Setting the lattice parameter c of HfSnO4 (P4/mmm) with the pressure: a worked example

Our task concerns HfSnO4 (P4/mmm). We look for the pressure at which its lattice parameter c is 4.992 Å, within 0.004 Å. The calculations use PBEsol and run in GPAW. Keep in mind that only a few settings are available. They are 0, 4, 8 and 12 GPa.

Let us start with 4 GPa. The result is 5.039 Å. The current value is too high. Here the physics helps, since pressure usually shortens the lattice parameters. The next setting is therefore 8 GPa. It gives 5.014 Å. Draw a straight line through the last two runs. It reaches the target at about 11.5 GPa. The nearest available setting is 12 GPa, which gives 4.990 Å. We have hit the target within the tolerance. The search is over.

For reference, the following table collects all the runs in the order we made them.

```
pressure (GPa)  c (Å)
4               5.039
8               5.014
12              4.990
```